**Locating a prescribed maximum zone-centre phonon frequency without LO shift within crystals of four elements**

Target: a maximum zone-centre phonon frequency without LO shift of 346.2 cm⁻¹, within 20.0 cm⁻¹. Candidates: 11 crystals of four elements. Method: PBEsol in VASP, one candidate per run. Known values of the bulk modulus, from previous calculations, for all candidates:

```json
[
  {"candidate": "AlGa2AsP2 (Imm2)", "bulk modulus (GPa)": 80.3},
  {"candidate": "MgCd3Te2S2 (R3m)", "bulk modulus (GPa)": 47.5},
  {"candidate": "Ga2In3Sb2As3 (R3m)", "bulk modulus (GPa)": 52.7},
  {"candidate": "Cs2TaNbO6 (Pmm2)", "bulk modulus (GPa)": 70.3},
  {"candidate": "AlGa2In2As5 (I-4m2)", "bulk modulus (GPa)": 63.8},
  {"candidate": "BaCa2AsP (P4mm)", "bulk modulus (GPa)": 29.6},
  {"candidate": "Al4SbAs2P (Pmm2)", "bulk modulus (GPa)": 69.9},
  {"candidate": "BaSrW2O8 (I-4)", "bulk modulus (GPa)": 66.6},
  {"candidate": "Ga4InSb3As2 (I-4m2)", "bulk modulus (GPa)": 54.6},
  {"candidate": "Zr2HfTiN2 (Amm2)", "bulk modulus (GPa)": 197.3},
  {"candidate": "Mg3CdSeS3 (P3m1)", "bulk modulus (GPa)": 56.3}
]
```

Earlier results for crystals of four elements show that those with a higher bulk modulus mostly have a higher maximum zone-centre phonon frequency without LO shift. This guides the choice of candidates.

First, Zr2HfTiN2 is calculated. Result: 573.0 cm⁻¹.

The result exceeds the target. Next comes AlGa2AsP2, whose bulk modulus is lower at 80.3 GPa. Result: 422.7 cm⁻¹.

This is too high, so the next candidate has a lower bulk modulus: BaSrW2O8, with 66.6 GPa. It gives 917.9 cm⁻¹.

The result for BaSrW2O8 runs against the expected trend. The bulk modulus does not fully determine the outcome. Further candidates follow. Since the value is above the target, the search moves to a lower bulk modulus. BaCa2AsP, at 29.6 GPa, yields 322.0 cm⁻¹.

By a linear estimate, the target corresponds to a bulk modulus of about 31.1 GPa. Among the remaining crystals, MgCd3Te2S2 at 47.5 GPa is closest. It gives 360.7 cm⁻¹.

This crystal is the one sought, and the search stops after five runs.